Calculations with PBE in VASP are used to find the biaxial strain in the (0001) plane at which SiGe5C2 (R3m) has an in-plane stress of 1.63 GPa. A deviation of up to 0.40 GPa is accepted. Runs can only be done at -2, -1, +1 and +2 %.

The search starts at +2 %. The result is 3.64 GPa. The current result is too high, and more stretching needs more tensile stress. The search therefore continues with -1 %, which gives -1.83 GPa. A linear estimate from the last two runs points to about +0.9 %. The closest setting on offer is +1 %. It gives 1.87 GPa. This is within the tolerance. The search is complete.

All runs are collected here in the order they were carried out.

\begin{tabular}{lr}
\hline
strain (\%) & in-plane stress (GPa) \\
\hline
2 & 3.64 \\
-1 & -1.83 \\
1 & 1.87 \\
\hline
\end{tabular}